## TaNbCo6 (P4/mmm): setting in-plane stress by biaxial strain in the (001) plane

Goal: find the biaxial strain in the (001) plane at which the in-plane stress of TaNbCo6 (P4/mmm) reaches -7.0 GPa, within 0.7 GPa. Calculations with PBEsol in GPAW 26.7.0. We can compute at -1.6, -0.8, +0.8 and +1.6 %, and at no setting in between.

The first calculation, at +1.6 %, returns 6.3 GPa. Current result: too high. Because more stretching needs more tensile stress, -0.8 % is the setting to try next. The run gives -3.5 GPa. Straight-line estimate: -1.66 %. Next run at -1.6 %, the nearest available, returns -7.4 GPa. That meets the target of -7.0 GPa within tolerance. Search closed after three runs.

All runs described above are listed below in the order they were made.

| strain (%) | in-plane stress (GPa) |
|---|---|
| 1.6 | 6.3 |
| -0.8 | -3.5 |
| -1.6 | -7.4 |